The search looks for the biaxial strain in the (001) plane that brings the density of Si (diamond) to 2.33 g/cm³ within 0.01 g/cm³, using PBEsol calculations in ABINIT 10.8.3. Only the settings -3, -2, -1 and 0 % are available for runs.

At −3 %, the first calculation gives 2.41 g/cm³.

So far the value is too high. Given that stretching a crystal usually lowers its density, −1 % is run next and produces 2.35 g/cm³.

The last two runs give a linear estimate of about −0.3 %, so the next run is at 0 %, the nearest available setting. It gives 2.33 g/cm³.

The tolerance is met, which completes the search after three runs.

For reference, the runs described above are listed below in the order they were carried out.

```
strain (%)  density (g/cm³)
−3                     2.41
−1                     2.35
0                      2.33
```